# Searching over pressure for a target lattice parameter a in Hf2TiMoO8 (Pmm2)

Here we search for one setting. What pressure brings the lattice parameter a of Hf2TiMoO8 (Pmm2) to 3.458 Å? We accept any result within 0.002 Å. The runs use VASP with r2SCAN. The available settings are 0, 4, 8 and 16 GPa. No values in between can be computed here.

We start at 16 GPa. The result is 3.437 Å. Physics tells us that pressure usually shortens the lattice parameters. The value is too low, so we step to 4 GPa. The result is 3.469 Å. A linear estimate gives about 8.1 GPa. We pick 8 GPa, the closest available setting. The run gives 3.458 Å. This is within the tolerance, and the search ends. In total we made three runs.